### A target Debye temperature among crystals of four elements

Our target is a Debye temperature of 193 K, within 10 K, among 10 crystals of four elements. The Debye temperature is calculated one crystal at a time with PET-OMAD-S in UPET.

Here is the mean nearest-neighbour distance for each candidate, taken from earlier calculations.

```
candidate           mean nearest-neighbour distance (Å)
VWPC (R3m)                                         2.17
Hf2Ti3VN6 (Cm)                                     2.08
Si4Ge3Sn2C3 (P3m1)                                 2.13
PdPtPbSb (P3m1)                                    2.74
ZrHf2NbN4 (Cmmm)                                   2.24
Li2Al2SiGe (P-4m2)                                 2.56
Li2Al3AgTe6 (P31m)                                 2.74
Cd4TeSeS2 (Amm2)                                   2.58
Cu2HgGeTe4 (I-42m)                                 2.59
Be3CdSe3S (R3m)                                    2.24
```

Earlier results give a guide for crystals of four elements: when the mean nearest-neighbour distance is larger, the Debye temperature is mostly lower.

Our first calculation, for Si4Ge3Sn2C3, gives 432 K. The value is too high. Going to a larger mean nearest-neighbour distance, the next candidate is Cd4TeSeS2 at 2.58 Å, giving 185 K. This is the crystal we were looking for, found after two runs.